Among 13 crystals that contain tungsten, one with a density of states near the Fermi level of 0.512 states/eV per atom is wanted. Results within 0.010 states/eV per atom count as a match. The density of states near the Fermi level comes from LDA calculations in GPAW, done for one candidate after another. The crystal structures had been relaxed with r2SCAN+rVV10 before these calculations.

The mean atomic mass does not need to be calculated. The table lists it for every candidate.

```
candidate,structure,mean atomic mass (u)
WPbSe2S2,P3m1,102.18
Ti2WSe6,C2/m,83.71
PtWTe4,P2/m,148.22
TiWSe2S2,P3m1,75.63
NbWTe2S2,P-6m2,99.34
WSnS4,P3m1,71.80
ReWTe3S,P3m1,130.82
NbWTe4,Cm,131.19
WSnSe2S2,P3m1,87.44
TaWTeS3,P3m1,98.09
ZrWSe2S2,P3m1,82.85
PtWSe4,P2/m,115.80
HfWSe2S2,P3m1,97.40
```

We use a trend to guide the search. For crystals that contain tungsten, earlier results link a higher mean atomic mass to a higher density of states near the Fermi level in most cases.

I started with WSnS4. The calculation gives 0.226 states/eV per atom.

Since the value is too low, the search moves to a higher mean atomic mass. The next candidate is WPbSe2S2, with 102.18 u. It gives 0.356 states/eV per atom.

A straight line through the last two results puts the target at a mean atomic mass of about 138.64 u. Of the remaining candidates, NbWTe4 comes nearest, with 131.19 u. It gives 0.546 states/eV per atom.

Following a linear estimate, the target should lie at a mean atomic mass of about 126.00 u. No remaining crystal is closer to this than ReWTe3S, at 130.82 u. Its result is 0.487 states/eV per atom.

After four runs, no matching crystal was found. The search rule and the earlier results set the expected mean atomic mass between 130.82 u and 131.19 u. However, no untried candidate has a mean atomic mass in this interval. The nearest result belongs to ReWTe3S, with a value of 0.487 states/eV per atom.